**Crystals of space group Cc: selection by maximum zone-centre phonon frequency without LO shift**

A search was made among 11 crystals of space group Cc for a maximum zone-centre phonon frequency without LO shift of 399.6 cm⁻¹, within 20.0 cm⁻¹, with each candidate calculated in turn using SevenNet-0 in SevenNet 0.13.0. For each candidate, the volume per atom obtained in earlier calculations is listed in the table that follows.

```
candidate  volume per atom (Å³)
BaSrIn2O5                16.933
InCuSeS                  23.484
Zr2SiN4                  12.290
TiSiN2O                  14.500
GaIn2P3                  24.344
WMoN2                    10.369
AlCuSeS                  20.363
Hf3Ge3N8                 14.683
Hf2SiN4                  11.812
Li2GeS3                  21.004
AlInO3                   15.504
```

In earlier results for crystals of space group Cc, crystals whose volume per atom was larger mostly had a lower maximum zone-centre phonon frequency without LO shift. Candidates were chosen with this in mind.

1. For BaSrIn2O5, the first candidate, the calculated maximum zone-centre phonon frequency without LO shift was 601.1 cm⁻¹.
2. As the value exceeded the target, the next candidate was Li2GeS3, whose volume per atom was larger at 21.004 Å³. The result was 396.2 cm⁻¹.

The crystal that met the target was Li2GeS3, with 396.2 cm⁻¹, found after two runs.